### Mean nearest-neighbour distance of SiSnC2 (P3m1) as a function of biaxial strain in the (0001) plane

Calculations with PBE in GPAW 26.7.0 locate the biaxial strain in the (0001) plane that brings the mean nearest-neighbour distance of SiSnC2 (P3m1) to 2.008 Å, within 0.002 Å. The runs are restricted to -2.4, -1.2, 0, +1.2 and +2.4 %.

Initially, at 0 %, the value is 1.993 Å. With the current value too low, the search moves to +1.2 %, because stretching a crystal usually moves its atoms apart. This setting gives 2.001 Å.

A linear estimate places the target at about +2.3 %. The run at the nearest setting, +2.4 %, yields 2.009 Å. This meets the target within the tolerance and concludes the search.